The problem is to find the volume per atom at which the pressure of Se (fcc) reaches 11.0 GPa, within 0.8 GPa. Calculations with revPBE in the unnamed code are used to answer it. Only the settings 18.353, 19.189, 20.023, 21.691, 22.527 and 23.36 Å³ may be used for runs. Intermediate values are not accessible.

Starting at 20.023 Å³, we obtain 2.7 GPa. Because a smaller volume means a higher pressure, a result that is too low tells us on which side of the current setting to look. The next run uses 19.189 Å³ and yields 6.2 GPa. A straight line through the last two runs reaches the target at about 18.05 Å³. The nearest available setting is 18.353 Å³, which gives 10.6 GPa. This lies within the tolerance of the target, and the search ends here after three runs.